## Finding the biaxial strain in the (001) plane at which Ta3NbO10 (Cm) reaches a target minimum direct gap

For Ta3NbO10 (Cm), which biaxial strain in the (001) plane brings the minimum direct gap to 1.815 eV, within 0.020 eV? We calculate it with PBEsol, using VASP 6.6.1. Any run has to use one of -1.6, -0.8, 0, +0.8 and +1.6 %. Settings in between are not available.

We start at -1.6 % and get 2.465 eV. The first run used an end of the available range and gave a value above the target. Only settings on one side remain, so -0.8 % is run next. It gives 2.151 eV. Fit a straight line to the last two results and the target lands at roughly +0.06 %. At 0 %, the nearest setting, we get 1.880 eV. That step went the right way but not far enough, so we go on to +1.6 %. It gives 1.755 eV. A straight line through the last two runs reaches the target at about +0.83 %. The nearest available setting is +0.8 %, and it gives 1.817 eV. This is close enough to 1.815 eV, within the tolerance. The search ends after five runs.